## Tuning the minimum direct gap of Al2GaInO6 (Cm) by biaxial strain in the (010) plane

This exercise finds the biaxial strain in the (010) plane giving Al2GaInO6 (Cm) a minimum direct gap of 3.586 eV, within 0.010 eV. All runs are r2SCAN calculations in VASP. All structures had been relaxed beforehand with PBEsol. The calculations can be set up for the following settings and no others: -1.5, -0.75, 0, +0.75 and +1.5 %.

We start at -1.5 % and obtain 3.633 eV. The first result, taken at an end of the range, was too high. This leaves only one direction open. Running with -0.75 % gives 3.582 eV.

The result lies within the tolerance, and the target of 3.586 eV is met after two runs. Between the runs, the value of 3.586 eV itself is reached at roughly -0.809 %.